**Finding a crystal with a set mean nearest-neighbour distance among crystals that contain germanium**

Task: among 10 crystals that contain germanium, find one with a mean nearest-neighbour distance of 2.352 Å ± 0.020 Å. Each candidate is calculated separately with SevenNet-0 in SevenNet 0.13.0. The table gives the known mean atomic mass of every candidate.

| candidate | structure | mean atomic mass (u) |
|---|---|---|
| Co3RuSiGe | Pm | 63 |
| Co2Ge | Pnma | 63 |
| Si5GeSn2 | P-42m | 56 |
| GeSn | Imm2 | 96 |
| Si4Ge3Sn | Pmm2 | 56 |
| Si5Ge4C | R3m | 44 |
| SiGe2SnO8 | Cmmm | 35 |
| Si6Ge4SnC | Cm | 49 |
| Cd2Ge2I3N3 | R3 | 79 |
| ZnGe2O5 | P-1 | 36 |

Earlier results for crystals that contain germanium show that those with a higher mean atomic mass mostly have a larger mean nearest-neighbour distance. This guides the choice of candidates.

1. First run: ZnGe2O5, giving 1.832 Å.
2. Too low, so next comes a crystal with a higher mean atomic mass: Cd2Ge2I3N3, at 79 u. It gives 2.348 Å.

The crystal fits the target 2.352 Å. The search is finished.